## Matching a wanted band gap across crystals of space group I-42d

The search covers 14 crystals of space group I-42d and looks for a band gap of 0.789 eV, allowing 0.080 eV. Candidates are calculated singly with PBEsol, using FLEUR MaX-R8.1. The mean atomic mass of every candidate is already known and is listed in the table below.

| candidate | mean atomic mass (u) |
|---|---|
| MgCdS2 | 50 |
| CdSnSb2 | 119 |
| ZnSnSb2 | 107 |
| AlCuTe2 | 86 |
| AgGaS2 | 60 |
| GaCuS2 | 49 |
| CuInS2 | 61 |
| InBN2 | 38 |
| InAgS2 | 72 |
| CdSnAs2 | 95 |
| MgCdTe2 | 98 |
| ZnSnP2 | 62 |
| GaAgTe2 | 108 |
| AlCuS2 | 39 |

Among crystals of space group I-42d, earlier results show that those with a higher mean atomic mass mostly have a smaller band gap. This guides the choice of the next candidate. Starting the search, InAgS2 is calculated first and gives 0.255 eV. With the last result too low, MgCdS2 is chosen next for its lower mean atomic mass of 50 u. Its calculation gives 2.096 eV. A linear estimate based on the last two results points to a mean atomic mass of about 66 u, so ZnSnP2, whose mean atomic mass of 62 u is nearest among those left, is calculated next. It gives 0.800 eV. This crystal is therefore the one the search was looking for, and the search ends after three runs.